Which biaxial strain in the (001) plane brings the effective hole mass of InBi3Se3S3 (R3m) to 0.551 mₑ, give or take 0.003 mₑ? The answer comes from PBE+D3(BJ) calculations in VASP 6.6.1. The data set covers -2, -1, 0, +1 and +2 % and no intermediate settings.

The search opens with a run at 0 %, which gives 0.584 mₑ. The value is above the target. With only one run, the direction is not yet known, so +1 % is tried next and gives 0.614 mₑ. By a linear estimate from the last two runs, the target lies at about -1.1 %. Running at -1 %, the nearest available setting, gives 0.558 mₑ. That step moved in the right direction without reaching the target. A run at -2 %, further on, gives 0.550 mₑ. Since this lies within the tolerance of the target, no further runs are needed. Between the runs, an interpolation places exactly 0.551 mₑ at about -1.88 %.